The question was which of 13 crystals that contain ruthenium reaches a longitudinal speed of sound of 4.8 km/s within 0.1 km/s, and we answered it by calculating one candidate at a time with SevenNet-l3i5 in SevenNet.

The candidates and their known mean atomic mass are as follows.

| candidate | structure | mean atomic mass (u) |
|---|---|---|
| AlRu2Mo | Heusler | 81.27 |
| Hf2TiRuO8 | P2 | 52.83 |
| Sr2TaRuO6 | C2/m | 55.33 |
| Ba2TaRuO6 | Fm-3m | 65.27 |
| KLaRu2O6 | P4/mmm | 47.61 |
| Ba2NbRuO6 | Fm-3m | 56.46 |
| TaRuPb2O6 | P4/mmm | 79.24 |
| TaCo2Ru | P4/mmm | 99.97 |
| Sr2ZrRuO6 | P4/mmm | 46.35 |
| Ni6IrRuSi6Ge2 | R3 | 59.95 |
| NiRu5Si3Ge3 | Imm2 | 72.18 |
| Al5CuRu | P-6m2 | 42.79 |
| Sr2CaRu3O9 | P4/mmm | 44.17 |

Among crystals that contain ruthenium, a higher mean atomic mass has mostly gone with a lower longitudinal speed of sound in earlier results, and this guides which candidate to try.

We started with AlRu2Mo, which gives 6.0 km/s.

The value is above the target, and the next candidate therefore has a higher mean atomic mass. For TaCo2Ru, with 99.97 u, the result is 4.7 km/s.

This lies within the tolerance around the target of 4.8 km/s, so this crystal is the one sought, found after two runs.